# Finding the share of Zn replaced by Cd that gives MgZn5O6 (P3m1) the density I want

The question is at which share of Zn replaced by Cd the density of MgZn5O6 (P3m1) reaches 5.70 g/cm³, within 0.04 g/cm³, and MACE-MPA-0 calculations in MACE are used to find it. Only 0, 20, 60, 80 and 100 % are available as settings for the runs.

The search begins at 20 %, which gives 5.24 g/cm³.

The result lies below the target, and a second run at 0 % is needed to see which way the value moves. It comes out at 5.00 g/cm³.

Drawing a straight line through the two most recent points puts the target near 58 %, so the next run is at 60 %, the closest setting available, and it yields 5.59 g/cm³.

A straight line through the last two runs reaches the target at about 71 %. The nearest available setting is 80 %, which gives 5.71 g/cm³.

That falls within the tolerance, so no further runs are needed.